## Adjustment of pressure to reach a prescribed volume per atom for NiAgAsCl (R3m)

Sought is the pressure at which NiAgAsCl (R3m) has a volume per atom of 14.78 Å³, within 0.20 Å³. Calculations with PBE+rVV10L in VASP are used. Runs are restricted to 0, 5, 10 and 20 GPa, and no other settings can be used.

Starting at 0 GPa, the result is 18.18 Å³.

It is known that pressure lowers the volume per atom. With the current value too high, 10 GPa was therefore chosen next, and 16.06 Å³ was obtained.

A straight line through the last two runs reaches the target at about 16.0 GPa. The nearest available setting is 20 GPa, which gives 14.82 Å³.

The target of 14.78 Å³ is thus met within the tolerance, and the search is concluded after three runs.